It is asked which of 16 crystals that contain oxygen has a minimum direct gap of 5.6 eV, within 0.2 eV. The minimum direct gap is calculated with HSE06+D3(BJ) in the unnamed plane-wave code for one candidate at a time. The crystal structures had been relaxed beforehand with PBEsol.

Values of the mean atomic mass, known beforehand for every candidate, are collected in the following table.

\begin{tabular}{lrr}
\hline
candidate & structure & mean atomic mass (u) \\
\hline
ZrHfTi2O8 & Pm & 41.12 \\
BiVO4 & P4/nbm & 53.99 \\
Lu2SeO2 & P-3m1 & 92.18 \\
MgSiO3 & R-3 & 20.08 \\
ZnSiO3 & Cm & 28.29 \\
Ga2O3 & C2/m & 37.49 \\
AgAu3O2 & R-3m & 121.80 \\
ZrHfO4 & P-42\_1m & 55.62 \\
Sr2MgB2O6 & C2/m & 28.83 \\
ScNbO4 & P-4m2 & 33.64 \\
TiSnO4 & Cmmm & 38.43 \\
Sr2TiSnO6 & Fm-3m & 43.78 \\
SnSiO4 & Cmmm & 35.13 \\
Nb2O5 & C2/c & 37.97 \\
Mg2SiO4 & P-3m1 & 20.10 \\
ZrSiO4 & F-43m & 30.55 \\
\hline
\end{tabular}

The choice is guided by a trend seen in earlier results for crystals that contain oxygen: among them, a higher mean atomic mass mostly goes with a smaller minimum direct gap. The search begins with MgSiO3, and its minimum direct gap is found to be 8.1 eV. The value is too high. The next candidate is therefore ZrHfO4, whose mean atomic mass is higher, at 55.62 u, and for which 5.5 eV is obtained. With this, the crystal that was sought has been found.